This search covers 9 crystals that contain phosphorus. We seek a band gap of 2.06 eV within 0.05 eV. Each candidate is calculated in turn with r2SCANh in VASP. We used structures relaxed with PBEsol. The table lists the mean atomic mass of each candidate, which is already known.

| candidate | structure | mean atomic mass (u) |
|---|---|---|
| InP | wurtzite | 73 |
| PbPTe3 | P2_1/c | 124 |
| K4AgAuP2 | Cm | 65 |
| NbP | I4_1md | 62 |
| Al4AsP3 | R3m | 34 |
| GaInSbP | P3m1 | 84 |
| BaCd2P2 | P-3m1 | 85 |
| BaMg2P2 | P-3m1 | 50 |
| Ga2InP3 | R3 | 58 |

Among crystals that contain phosphorus, those with a higher mean atomic mass mostly have a smaller band gap, according to earlier results. The search uses this trend.

We start with GaInSbP. It gives 0.78 eV. Since this is too low, a crystal with a lower mean atomic mass is taken next: BaMg2P2, with a mean atomic mass of 50 u, which gives 1.98 eV. Since the value is too low, we try Al4AsP3. Its mean atomic mass of 34 u is lower. The result is 2.09 eV. This crystal is the one sought, and the search stops.